The aim here is to find, among 11 tantalum-doped crystals, one with a substitution energy of -0.680 eV to within 0.100 eV. Each candidate is calculated in turn using r2SCAN+D3(BJ) in VASP.

For reference, the following table lists the change in volume per atom of each candidate, taken from earlier calculations.

| candidate | crystal structure | defect | change in volume (%) |
|---|---|---|---|
| WMoTeSe3 | P3m1 | Ta-doped, cell of 24 atoms | 0.682 |
| Zr2TiSe6 | C2/m | Ta-doped, cell of 27 atoms | -1.771 |
| TiTe2 | CdI2 type | Ta-doped, cell of 27 atoms | 0.293 |
| NbReW2S8 | Pmm2 | Ta-doped, cell of 24 atoms | 1.408 |
| WMoTe2SeS | Cm | Ta-doped, cell of 24 atoms | 0.459 |
| HfNbSnS6 | P3m1 | Ta-doped, cell of 36 atoms | -1.357 |
| WS2 | P6_3/mmc | Ta-doped, cell of 24 atoms | 0.424 |
| WMoS4 | P-6m2 | Ta-doped, cell of 24 atoms | 0.392 |
| MoSeS | P-6m2 | Ta-doped, cell of 24 atoms | 0.507 |
| TiS2 | CdI2 type | Ta-doped, cell of 27 atoms | 0.284 |
| WMoSe4 | P-6m2 | Ta-doped, cell of 24 atoms | 0.591 |

Among tantalum-doped crystals, earlier results indicate that the change in volume per atom and the substitution energy tend to move in opposite directions. This is used to guide the choice.

The search opens with Ta-doped TiS2, and its substitution energy is 0.815 eV. Too high, so a larger change in volume per atom is called for. The next choice is Ta-doped NbReW2S8, at 1.408 %, and it yields -0.806 eV. The value falls short, so we move to Ta-doped WMoTeSe3, with a smaller change in volume per atom of 0.682 %, and obtain -0.697 eV. That makes it the crystal the search was after, and it ends after three runs.